To locate the strain along [11-20] under uniaxial stress that brings the mean nearest-neighbour distance of ScGaO3 (R-3) to 1.9651 Å (tolerance 0.0004 Å), we carried out a series of PBEsol calculations with VASP 6.6.1. Calculations are available only at the following settings: -1.5, -0.75, 0, +0.75 and +1.5 %.

We began at 0 %, which yields 1.9690 Å.

Because stretching a crystal usually moves its atoms apart, a value that is too high indicates on which side the target lies. The next run was therefore made at −0.75 % and yielded 1.9651 Å.

With the target of 1.9651 Å reproduced within the tolerance, the search is complete.